## Solution: choosing the biaxial strain in the (0001) plane that gives CoNiRuSi6 (P3m1) its wanted mean nearest-neighbour distance

Problem: at which biaxial strain in the (0001) plane does the mean nearest-neighbour distance of CoNiRuSi6 (P3m1) reach 2.2884 Å, within 0.0010 Å? Calculations with LDA in Quantum ESPRESSO 7.5 answer this. At settings other than -1.5, -0.75, 0, +0.75 and +1.5 %, no runs are possible.

Starting at 0 %, the result is 2.2980 Å.

So far the result is too high, and stretching a crystal usually moves its atoms apart. This points to −1.5 % as the next setting. It gives 2.2889 Å.

Here the result meets the target of 2.2884 Å within the tolerance, and the search is finished.